Matching a set band gap within a group of crystals that contain phosphorus

The task is to find a crystal among 15 crystals that contain phosphorus whose band gap is 1.09 eV. A deviation of 0.06 eV is allowed. We calculate one candidate after another with PBE+D3(BJ) in GPAW 26.7.0. The structures used here come from an earlier relaxation with PBE. For all candidates, the mean atomic mass is known in advance. It is listed below.

\begin{tabular}{lr}
\hline
candidate & mean atomic mass (u) \\
\hline
Al3GaAs3P (Cm) & 50.80 \\
AlBSbP (Pmm2) & 47.63 \\
ZnGeAsP (I2\_12\_12\_1) & 60.98 \\
InBSbP (Pmm2) & 69.59 \\
Ga6As5P (Cm) & 68.66 \\
Al6SbAs4P (Cm) & 51.19 \\
Ga8SbP7 (Cm) & 56.02 \\
In3As2P (P3m1) & 87.55 \\
Al2Ga2InAs2P3 (Cm) & 55.10 \\
Al3As2P (Imm2) & 43.63 \\
Al4GaInB2P8 (Pm) & 35.12 \\
Al2AsP (R3m) & 39.96 \\
Al2GaAsP2 (P3m1) & 43.43 \\
Ga3As2P (Imm2) & 65.00 \\
Ga2AsP (P-4m2) & 61.34 \\
\hline
\end{tabular}

Earlier results for crystals that contain phosphorus show a trend. Those with a higher mean atomic mass mostly have a smaller band gap. We use this to choose the next candidate. We begin with Ga3As2P, which gives 0.64 eV. The result is below the target. The next candidate should have a lower mean atomic mass. We take Al2Ga2InAs2P3, whose mean atomic mass is 55.10 u. It gives 1.11 eV. This is the crystal we were looking for. The search stops here.